Search among 12 crystals that contain gallium for an effective hole mass of 0.136 mₑ, tolerance 0.020 mₑ. Method: r2SCAN+D4 in VASP 6.6.1, one candidate per run. Band gap for each candidate, known from earlier calculations:

```
candidate          band gap (eV)
AlGa3SbAs3 (Amm2)          0.699
GaAs (wurtzite)            1.034
GaSb (wurtzite)            0.432
Al2Ga3N5 (R3m)             2.849
GaAlN2 (P3m1)              3.446
Al2Ga3As5 (R3m)            1.401
GaB7N8 (Imm2)              1.585
Ga2SeS (P6_3mc)            1.696
GaP (wurtzite)             1.764
Al4GaInAs6 (C222)          1.767
AlGa3As3P (Amm2)           1.453
GaN (wurtzite)             2.374
```

The choice follows a trend seen in earlier results. For crystals that contain gallium, those with a larger band gap mostly have a larger effective hole mass. AlGa3As3P is calculated first and gives 0.190 mₑ. Too high. We choose Al2Ga3As5, with a smaller band gap of 1.401 eV. It gives 0.186 mₑ. The result is above target. We move to a smaller band gap and pick GaAs (1.034 eV). Result: 0.146 mₑ. That matches the target of 0.136 mₑ. This is the crystal sought.